Searching crystals with the rock-salt structure for a given density of states near the Fermi level

Among 12 crystals with the rock-salt structure I want to find one with a density of states near the Fermi level of 0.51 states/eV per atom, within 0.01 states/eV per atom. The density of states near the Fermi level is computed with PBE+D3(BJ) in VASP for one candidate after another. For each candidate the volume per atom is already available from earlier calculations. I list them here.

```
candidate  volume per atom (Å³)
GeC                        10.3
ScSe                       19.7
HgS                        20.8
CuSe                       16.2
PtTe                       21.0
AlAs                       17.9
BiSe                       28.1
BiTe                       32.9
InAs                       22.8
LaTe                       32.8
LuTe                       26.5
ZnSe                       18.5
```

Earlier results tell me that, for crystals with the rock-salt structure, the density of states near the Fermi level mostly follows the volume per atom. This guides which candidate I try next.

1. For LuTe, the first candidate, I find 0.53 states/eV per atom.
2. Too high, then. I move to InAs, whose volume per atom is smaller at 22.8 Å³, and get 0.57 states/eV per atom.
3. The rule of thumb does not hold for InAs, whose result moved away from the target. Evidently the volume per atom is not everything. The search goes on. Since the value lies above the target, I choose a crystal with a smaller volume per atom. This is ScSe (19.7 Å³), which gives 0.60 states/eV per atom.
4. Contrary to what the rule of thumb suggests, ScSe is further from the target than before. The volume per atom alone does not settle the matter, so I go on. Since the value lies above the target, I choose a crystal with a smaller volume per atom. This is CuSe (16.2 Å³), which gives 0.51 states/eV per atom.

The result lies within the tolerance of the target, which makes this the crystal I wanted.